Using PBE in the unnamed code, I calculate the density of 15 crystals that contain thallium one at a time until one gives 9.158 g/cm³ within 0.200 g/cm³.

Below, the candidates are listed with their known mean atomic mass.

```
candidate                   mean atomic mass (u)
TlHg3S2 (Pmm2)                               145
Na3TlCl4 (I4/mmm)                             52
Tl3H2 (R-3m)                                 123
Ca3TlRh (P6_3/mmc)                            86
TiTl2 (I4/mmm)                               152
TlPbCl3 (cubic perovskite)                   104
ZnTl2O2 (P3m1)                               101
ZnTl2 (I4mm)                                 158
AlTl2O4 (Pm)                                  71
TlB (P6_3/mmc)                               108
Ba2Tl3C (C2/m)                               150
Ca4AlTl (F-43m)                               65
TlRuS3 (cubic perovskite)                     80
Al3TlP4 (Pm)                                  51
Al3TlP4 (Cm)                                  51
```

In earlier results for crystals that contain thallium, the density mostly rises with the mean atomic mass, so a higher mean atomic mass points to a higher density. I picked candidates on that basis. For Ca4AlTl, the first candidate, I get 3.050 g/cm³. That is too low, so I take a crystal with a higher mean atomic mass next: ZnTl2, with 158 u. It gives 9.114 g/cm³. So this crystal is the one I was looking for, found after two runs.